The minimum direct gap of BP (zinc blende) depends on the strain along [001] under uniaxial stress. Target: 3.321 eV, tolerance 0.008 eV. Each run is a PBEsol calculation in Quantum ESPRESSO 7.5. The run grid is fixed at 0, +0.8, +1.6 and +2.4 %. Points between these settings cannot be run.

Run 1 at 0 % gives 3.379 eV. Run one was made at an extreme setting and came out too high. That leaves settings on one side only. +1.6 % is next, with a result of 3.269 eV. A linear estimate puts the target near +0.84 %. The run at +0.8 %, the nearest available, gives 3.324 eV. This is within the tolerance. The search ends after three runs.